Which of 11 crystals of space group P3m1 has a minimum optical phonon frequency of 16.52 cm⁻¹, within 3.00 cm⁻¹? We calculate the minimum optical phonon frequency for one candidate at a time with PET-MAD-S 1.6 in UPET.

The mean atomic mass of each candidate is already known and appears in the table below.

```
candidate    mean atomic mass (u)
Al2Ga5Ge                    59.40
Sc3Al3Ga2N8                 29.21
B8Sb3As2P3                  43.41
Zn5HgTe5Se                 103.71
Ge4SnPb3                   128.85
AlGa2As3                    65.20
Ru2Mo2P3C                   62.37
Zn3Cd3Te5Se                104.20
SiGe5                       65.21
B2SbP                       43.59
CdPbTe2                    143.70
```

Among crystals of space group P3m1, a higher mean atomic mass mostly goes with a lower minimum optical phonon frequency, according to earlier results. The search uses this to choose among the candidates. The first candidate is SiGe5, with a minimum optical phonon frequency of 56.73 cm⁻¹. This is too high, so the next candidate has a higher mean atomic mass: Zn5HgTe5Se, at 103.71 u. It gives 21.78 cm⁻¹. The last two results suggest, by a linear estimate, a mean atomic mass of about 109.50 u, so the next candidate is Zn3Cd3Te5Se (104.20 u). Its result is 21.11 cm⁻¹. Too high, so we turn to Ge4SnPb3, whose mean atomic mass of 128.85 u is higher. It gives 16.47 cm⁻¹. This crystal is the one the search looks for, so the search ends here.